This search covers 12 crystals of three elements and targets a minimum direct gap of 1.624 eV within 0.070 eV. The minimum direct gap is calculated for each candidate in turn, with r2SCAN+D3(BJ) in VASP 6.6.1.

We start from the volume per atom of the candidates, as found in earlier calculations.

| candidate | structure | volume per atom (Å³) |
|---|---|---|
| AlB7N8 | Cm | 9.6 |
| Al2Ge4O11 | P-1 | 13.4 |
| ZnSn3O4 | Pmm2 | 17.0 |
| Sb4Se3S3 | Pm | 26.0 |
| In2SeS | P6_3mc | 28.0 |
| B4PN3 | R-3m | 11.1 |
| Al8Se7S | Pm | 24.5 |
| AlBP2 | P3m1 | 15.8 |
| GePBr | P6_3mc | 23.2 |
| ZnHgSe2 | R3m | 25.6 |
| SiSnS4 | P3m1 | 20.5 |
| LiBeAs | P4/nmm | 14.0 |

Among crystals of three elements, a larger volume per atom has mostly gone with a smaller minimum direct gap in earlier results. We use this to pick candidates. Our first calculation, for Al8Se7S, yields 1.534 eV. The value is too low, and GePBr, having a smaller volume per atom of 23.2 Å³, is therefore examined. It gives 1.153 eV. The result for GePBr moved away from the target, against the rule of thumb, so the volume per atom is not all that counts. We continue the search. Since the value falls short, we try SiSnS4, whose volume per atom is smaller at 20.5 Å³. It gives 1.657 eV. With this result the crystal meets the target of 1.624 eV, and we stop after three runs.